**Finding the biaxial strain in the (100) plane that gives Li3Al2Bi2 (C2/m) a desired mean nearest-neighbour distance**

The aim here is to find the biaxial strain in the (100) plane at which Li3Al2Bi2 (C2/m) has a mean nearest-neighbour distance of 2.799 Å to within 0.001 Å. We address this with PBEsol in GPAW. Runs are available at -2.4, -1.6, -0.8 and 0 % and at no other settings.

A first run at 0 % returns 2.811 Å.
The value so far is too high. Since stretching a crystal usually moves its atoms apart, the next run moved to -0.8 %, which gave 2.805 Å.
Following a straight line through the two most recent runs, we expect the target around -1.60 %. At -1.6 %, the nearest available setting, we obtain 2.799 Å.
That result lies within the tolerance, and no further runs were needed. The search took three runs in total.